### Finding the strain along [001] under uniaxial stress that gives TiN (rock salt) a chosen uniaxial stress

For TiN (rock salt), the uniaxial stress should reach −20.406 GPa, within 2.000 GPa. The strain along [001] under uniaxial stress needed is found with PBEsol in VASP. Calculations are available only at -3, -1.5, +1.5 and +3 %.

At +1.5 %, the first run gives 8.636 GPa. The value so far is too high. Since more stretching needs more tensile stress, the next setting is −1.5 %, which gives −10.140 GPa. A linear estimate from the last two runs puts the target near −3.1 %. The closest available setting is −3 %, which gives −21.766 GPa. The search therefore ends, since the result is within the tolerance.